### Dependence of the band gap of SiO2 (P3_221) on biaxial strain in the (0001) plane

The biaxial strain in the (0001) plane at which the band gap of SiO2 (P3_221) reaches 7.65 eV, within 0.01 eV, is determined from HSEsol calculations performed with VASP. Structural relaxation was performed separately, using PBEsol, before the properties were computed. The accessible settings were limited to -4.5, -3, -1.5 and 0 %, and no intermediate values were considered.

The first run, at 0 %, gives 7.57 eV. The value from the first run at an extreme setting was found to be too low, which left settings on one side only. -3 % was taken next and gave 7.74 eV. The target is estimated at roughly -1.4 % by a straight line through the last two points. The calculation is performed at the nearest available setting, -1.5 %, giving 7.65 eV. The target of 7.65 eV is thus met within the tolerance, and no further runs were required.